**The formation energy of crystals of space group P-4m2 that contain lead and the search for a target value**

Which of 11 crystals of space group P-4m2 that contain lead has a formation energy of -0.4513 eV/atom, within 0.0600 eV/atom? We calculated the formation energy with r2SCAN in GPAW 26.7.0, one candidate at a time.

The candidates and their volume per atom, taken from earlier calculations, are given below.

| candidate | volume per atom (Å³) |
|---|---|
| SiPb3 | 35.444 |
| CdPbSe2 | 33.961 |
| GeSnPb2 | 34.979 |
| LaCeCd3Pb3 | 27.030 |
| GePb4C3 | 21.641 |
| ZnPbS2 | 26.293 |
| SiPb2C | 24.059 |
| ZnPbSe2 | 30.058 |
| SiGe2Pb | 25.968 |
| SiPbC2 | 13.824 |
| GePbC2 | 14.865 |

For crystals of space group P-4m2 that contain lead, earlier results show that the formation energy is mostly lower where the volume per atom is larger. The search made use of this. For GePbC2, the first candidate, the formation energy is 0.9300 eV/atom. The result exceeds the target. ZnPbSe2, with its larger volume per atom of 30.058 Å³, gives -0.5505 eV/atom. A linear estimate places the target near a volume per atom of 29.040 Å³. The closest remaining candidate is LaCeCd3Pb3, with 27.030 Å³, which gives -0.4284 eV/atom. Its value matches -0.4513 eV/atom within the tolerance, so this crystal is the one we looked for.